**A search among crystals of space group P6_3mc for a given volume per atom: progress report**

Among 10 crystals of space group P6_3mc, we want one with a volume per atom of 11.88 Å³, accepting a deviation of up to 0.50 Å³. The candidates are run one by one with PBEsol in VASP.

The following table lists the mean atomic mass of each candidate, known before the search.

| candidate | mean atomic mass (u) |
|---|---|
| HfO2 | 70.16 |
| GaN | 41.87 |
| TiO2 | 26.62 |
| MgS | 28.18 |
| ZnS | 48.72 |
| MgSe | 51.64 |
| C | 12.01 |
| BBi | 109.89 |
| MgO | 20.15 |
| AlN | 20.49 |

A useful guide comes from earlier results for crystals of space group P6_3mc: where the mean atomic mass is higher, the volume per atom is mostly larger as well. Our first calculation was for AlN. Its volume per atom is 10.47 Å³. Since the value is too low, we picked MgS, which has a higher mean atomic mass of 28.18 u. The result is 22.53 Å³. The result is above the target, which points to a crystal with a lower mean atomic mass. Next is TiO2 (26.62 u), giving 12.16 Å³. This crystal is the one we were looking for, so the search stops here.